**Target mean nearest-neighbour distance of Lu2Ge2O5 (P-3m1): scan over pressure**

The mean nearest-neighbour distance of Lu2Ge2O5 (P-3m1) was to be brought to 2.265 Å, within 0.003 Å, by choice of the pressure. The runs used PBE in the unnamed code. Runs were possible only at the following settings: 0, 3, 6, 9 and 12 GPa.

The run at 0 GPa came first and gave 2.280 Å.

So far the value had been too high. It is known that pressure usually brings the atoms closer together. On that basis 6 GPa was chosen next, and it gave 2.251 Å.

From the last two runs, a linear estimate pointed to about 3.1 GPa. At 3 GPa, the nearest setting available, the result was 2.265 Å.

This was within the tolerance, and the search ended after three runs.